# Search among crystals that contain oxygen for a wanted maximum zone-centre phonon frequency without LO shift

Calculations with rigid-ion Morse (LAMMPS) were run on one candidate after the other to find which of 10 crystals that contain oxygen has a maximum zone-centre phonon frequency without LO shift of 1038.63 cm⁻¹, with a tolerance of 10.00 cm⁻¹.

Listed below is the bulk modulus for each candidate, as known from earlier calculations.

```
candidate  structure  bulk modulus (GPa)
Ba2ZrTiO6      Fm-3m               169.7
Sr4GeSnO8       C2/m               121.5
Sc2SnO5         Cmcm               168.0
SiSn3O8         Immm               226.1
ZrGeO4          Pmmm               270.3
GeO2            Pa-3               296.7
MgNi2O3        P-3m1               184.5
Zr3GeO8         Pmmm               267.8
MgCoO2        Pmc2_1               117.4
BaZr2O5         C2/m               128.6
```

For crystals that contain oxygen, earlier results indicate that the maximum zone-centre phonon frequency without LO shift is mostly higher where the bulk modulus is higher. This relation was used to choose candidates.

1. To begin, Sr4GeSnO8 is taken, giving a maximum zone-centre phonon frequency without LO shift of 878.03 cm⁻¹.
2. Since the value falls short, a candidate with a higher bulk modulus comes next. That is SiSn3O8 (226.1 GPa), which gives 931.71 cm⁻¹.
3. Since the value is below the target, the next choice is Zr3GeO8, whose bulk modulus is higher at 267.8 GPa. The result is 1015.36 cm⁻¹.
4. The linear estimate based on the last two results is a bulk modulus of about 279.4 GPa. Of the candidates not yet calculated, ZrGeO4 (270.3 GPa) lies nearest and yields 1043.31 cm⁻¹.

This matches 1038.63 cm⁻¹ within the tolerance, and the search ends with this crystal.